At which pressure does the density of SrHfTi2O6 (P4/mmm) reach 6.932 g/cm³, within 0.009 g/cm³? Calculations with LDA in SIESTA are used to answer this question. Within this study, a crystal can be computed at 0, 2, 4 and 6 GPa only.

An initial run is made at 0 GPa, and it gives 6.872 g/cm³. It is well established that pressure raises the density. As the current result was too low, the setting 2 GPa was the sensible next choice, and it returned 6.936 g/cm³. That is close enough to the target of 6.932 g/cm³, so the search stops after two runs. Between the runs, the value should pass through exactly 6.932 g/cm³ at approximately 1.88 GPa.